## Screening films with (100) faces that contain oxygen for a target ionisation energy

This search looks for an ionisation energy of 6.19 eV, within 0.20 eV, among 8 films with (100) faces that contain oxygen. Each candidate is calculated in turn, using HSE06 in the unnamed code. Structure relaxation was done with r2SCAN prior to the calculations listed here. The following table gives the known band gap of the candidates. All values are from earlier calculations.

| candidate | crystal structure | film | band gap (eV) |
|---|---|---|---|
| BaSrCa2Sb2O(100) | I4mm | 4.8 Å | 1.12 |
| KLaTiO4(100) | P4/nmm | 3.8 Å | 4.92 |
| Sr2Ca2BiSbO(100) | I4mm | 4.8 Å | 0.96 |
| Li2MgZrO4(100) | I-4m2 | 8.4 Å | 5.19 |
| ZrTiO4(100) | Pmma | 5.8 Å | 3.80 |
| ThHfSi2O8(100) | I-4m2 | 3.4 Å | 5.20 |
| Ba2Sr2P2O(100) | I4/mmm | 4.8 Å | 1.13 |
| Mg4NiO5(100) | C2/m | 12.8 Å | 0.45 |

Among films with (100) faces that contain oxygen, a larger band gap mostly goes with a higher ionisation energy. Earlier results show this, and the search uses it. Candidate 1 is Ba2Sr2P2O(100), with a result of 2.47 eV. The result is below the target. Next is KLaTiO4(100), whose band gap is larger, at 4.92 eV. It gives 6.20 eV. This crystal is the match. The search took two runs.